Adjusting strain along [110] under uniaxial stress to obtain a given volume per atom for PbSe (rock salt)

I want to find the strain along [110] under uniaxial stress at which PbSe (rock salt) has a volume per atom of 28.50 Å³, within 0.02 Å³. For this, I run PBEsol calculations in VASP. My calculations are restricted to the settings -1.6, -0.8, 0, +0.8 and +1.6 %, so I cannot evaluate any value in between.

The first run, at 0 %, gives 28.42 Å³. The last run left the value too low. Given that stretching a crystal usually gives it more volume, the next setting should be +1.6 %. With it I get 28.58 Å³. I estimate the target at about +0.80 % with a straight line through the previous two runs. Running at +0.8 %, the nearest setting, I obtain 28.50 Å³. The result lies within the tolerance. I end the search after three runs.